### A crystal with a set mean nearest-neighbour distance among crystals that contain ruthenium

11 crystals that contain ruthenium are candidates. Target mean nearest-neighbour distance: 2.649 Å, within 0.030 Å. Each is calculated in turn with LDA in Quantum ESPRESSO.

Each candidate with its known mean atomic mass:

| candidate | structure | mean atomic mass (u) |
|---|---|---|
| Ti2AlRu | P4/mmm | 56 |
| La2TiRuO6 | P4/mmm | 52 |
| VRu | CsCl type | 76 |
| Co2RuSi3 | P4/mmm | 51 |
| TaAlCoRu | P4mm | 92 |
| Al3Ni2Ru | P-3m1 | 50 |
| AlRu | WC type | 64 |
| TiRu3O8 | C2/m | 40 |
| Zr2Ru2AsP | P-6 | 82 |
| Ti2RuMo | P4/mmm | 73 |
| Ba2RuH6 | Fm-3m | 42 |

Among crystals that contain ruthenium, a higher mean atomic mass has mostly gone with a larger mean nearest-neighbour distance in earlier results. The choice follows this.

First candidate: Al3Ni2Ru, mean nearest-neighbour distance 2.477 Å.

The value lies below the target, and a candidate with a higher mean atomic mass is taken: AlRu (64 u), which gives 2.526 Å.

The result is too low, so Ti2RuMo follows, its mean atomic mass higher at 73 u. Result 2.640 Å.

It is within tolerance, so this is the crystal sought.